## Matching a required longitudinal speed of sound among crystals of space group Im-3m

The search covers 13 crystals of space group Im-3m for a longitudinal speed of sound of 4.247 km/s ± 0.200 km/s. Each candidate is calculated separately with PBE in VASP.

The candidates and their volumes per atom, from earlier calculations:

| candidate | volume per atom (Å³) |
|---|---|
| Li4MgHg3 | 18.45 |
| Al4RhRu3 | 13.52 |
| Al4RhIr3 | 13.67 |
| AgSe3 | 21.64 |
| MgSc3Ag4 | 19.98 |
| Sc4AlRu3 | 17.18 |
| Cs4IBr3 | 44.77 |
| Cs4I3Br | 49.01 |
| Al3Ru4Ge | 13.55 |
| Al4Co3Rh | 12.15 |
| Cs3KBr4 | 40.43 |
| Sc4Al3Ru | 18.61 |
| Ba4TiSn3O12 | 14.29 |

Among crystals of space group Im-3m, a larger volume per atom has mostly gone with a lower longitudinal speed of sound in earlier results. The search uses this to choose candidates.

Sc4AlRu3 is calculated first and gives 5.731 km/s. To bring the value down, AgSe3 (volume per atom 21.64 Å³, so larger) is tried: 4.054 km/s. The result lies within the tolerance, so the search stops at this crystal.